Target: an entropy at 298 K of 27.52 J/(K·mol of atoms), give or take 0.70 J/(K·mol of atoms). Candidates: 11 crystals that contain cobalt. Method: PBEsol in VASP, one crystal per run.

The mean atomic mass of every candidate is already known:

\begin{tabular}{lrr}
\hline
candidate & structure & mean atomic mass (u) \\
\hline
NbCoSb & half-Heusler & 91 \\
LiCo2Ge & Heusler & 49 \\
Be5Co & F-43m & 17 \\
Al3CoNiRu & P4mm & 50 \\
CoB & Pnma & 35 \\
NaCoO2 & R-3m & 28 \\
Al3Co & P4/mmm & 35 \\
TaCo2Ag & P4/mmm & 102 \\
Al3CoCu & P3m1 & 41 \\
VCoSi & half-Heusler & 46 \\
CoSe2 & Pnnm & 72 \\
\hline
\end{tabular}

Among crystals that contain cobalt, a higher mean atomic mass has mostly gone with a higher entropy at 298 K in earlier results, so the search uses that. CoB first. Its entropy at 298 K is 14.81 J/(K·mol of atoms). The result is below the target, so we move to a higher mean atomic mass. NbCoSb has 91 u and gives 34.89 J/(K·mol of atoms). A straight line through the last two results puts the target at a mean atomic mass of about 70 u. Of the candidates left, CoSe2 comes nearest, at 72 u, and gives 30.57 J/(K·mol of atoms). A linear estimate puts the required mean atomic mass at about 59 u. Among the remaining crystals Al3CoNiRu, at 50 u, is nearest. Its result is 23.68 J/(K·mol of atoms). So this is where the search stops. Going by the results so far and the rule we used to pick candidates, the crystal we want should have a mean atomic mass between 50 u and 72 u. None of the untried candidates falls in that range. The closest we got was CoSe2's, at 30.57 J/(K·mol of atoms).